For KNbO3 (R3m), the biaxial strain in the (11-20) plane giving a mean nearest-neighbour distance of 2.059 Å within 0.002 Å is located with r2SCAN+D3(BJ) calculations in the unnamed code. Calculations are available only at -4.5, -3, -1.5 and 0 %.

The calculation at −3 % comes first and gives 2.049 Å.

The value so far is too low. Since stretching a crystal usually moves its atoms apart, the next setting is −1.5 %, which gives 2.059 Å.

The target is met at −1.5 %, with 2.059 Å, after two runs.